Finding the pressure that gives Cd5TeSeS3 (Imm2) the wanted volume per atom

Using VASP 6.6.1 with PBE, I searched for the pressure at which the volume per atom of Cd5TeSeS3 (Imm2) comes to 25.926 Å³, within 0.200 Å³. Calculations were possible at 0, 2, 4, 6 and 8 GPa, and at no other settings.

Starting point 0 GPa, result 28.686 Å³. Pressure lowers the volume per atom. Given that the value is too high, 4 GPa is the sensible next setting, and it gives 26.707 Å³.

Drawing a straight line through the last two results puts the target near 5.6 GPa. I ran the nearest setting, 6 GPa, and got 25.948 Å³. This one is inside the tolerance, and the search ends with three runs.